Finding the biaxial strain in the (0001) plane that gives SiGe5 (P3m1) a target strain normal to the plane

For SiGe5 (P3m1) we ask which biaxial strain in the (0001) plane gives a strain normal to the plane of -0.8 % within 0.1 %. The answer comes from a series of PBEsol calculations carried out in GPAW. Keep in mind that runs are possible only at -2, -1, +1 and +2 %.

At -2 %, the starting point, the result is 0.8 %.

The current value is too high, and since a crystal that is stretched in a plane usually gets thinner across it, we choose -1 % for the next run. It yields 0.4 %.

Drawing a straight line through the last two points, we expect the target at about +2.0 %. At +2 %, the nearest setting we can use, the result is -0.9 %.

With this, we are within the tolerance of the target, and no further runs are needed.